### Setting the biaxial strain in the (0001) plane to obtain a given band gap for Y2ScInN4 (R3m)

To find where the band gap of Y2ScInN4 (R3m) equals 0.88 eV within 0.02 eV, we vary the biaxial strain in the (0001) plane and calculate each setting with PBE in VASP. We compute this quantity only at -3.6, -2.4, -1.2 and 0 %.

At −1.2 %, the calculation yields 0.77 eV. Being too low, this result needs a second run to indicate the direction. At −2.4 %, we obtain 0.66 eV. A straight line through the last two runs reaches the target at about 0.0 %. The nearest available setting, 0 %, gives 0.87 eV. With this value inside the tolerance around the target of 0.88 eV, the search concludes.

For reference, the table below gives each run in chronological order.

```
strain (%)  band gap (eV)
−1.2                 0.77
−2.4                 0.66
0                    0.87
```